The question addressed here is at which biaxial strain in the (001) plane the maximum zone-centre phonon frequency without LO shift of Al2CoO4 (spinel) comes to 917.9 cm⁻¹, allowing a deviation of 1.0 cm⁻¹. Calculations with rigid-ion Morse, run in LAMMPS, are used to answer it. The settings available for runs are 0, +1.2, +2.4 and +3.6 %, and each run uses exactly one of them.

At 0 %, the starting point, the calculation yields 934.6 cm⁻¹.
The search began at one end of the settings, where the result turned out too high. Only one direction was left open after that, and the following run, at +1.2 %, gave 925.9 cm⁻¹.
A linear estimate from the last two runs places the target near +2.3 %, so the next run is made at the nearest available setting, +2.4 %. It yields 917.4 cm⁻¹.
With this the search was complete, since the result is within the tolerance.